Finding the pressure that gives HfTi2NbSi4 (Pmmm) a chosen mean nearest-neighbour distance

For HfTi2NbSi4 (Pmmm), the mean nearest-neighbour distance depends on the pressure. The search seeks a mean nearest-neighbour distance of 2.6044 Å, within 0.0020 Å. The calculations use VASP 6.6.1 with PBEsol. The possible settings are 0, 2.5, 5 and 7.5 GPa. Values between them were not calculated.

The first run, at 7.5 GPa, gives 2.5856 Å. The last result was too low. In general, pressure usually brings the atoms closer together. This led to 5 GPa as the next setting, with a result of 2.5925 Å. By a linear estimate, the target lies at about 0.7 GPa. The run is made at 0 GPa, the nearest possible setting. It yields 2.6085 Å. The results at 0 GPa and 5 GPa lie on either side of the target. So 2.5 GPa is tried next. It gives 2.6000 Å. Neither 0 GPa nor 2.5 GPa gives a result within the tolerance, although the target of 2.6044 Å lies between them. They are neighbouring settings. The closer value, 2.6085 Å, belongs to 0 GPa. A straight line between the two results reaches the target at about 1.2 GPa.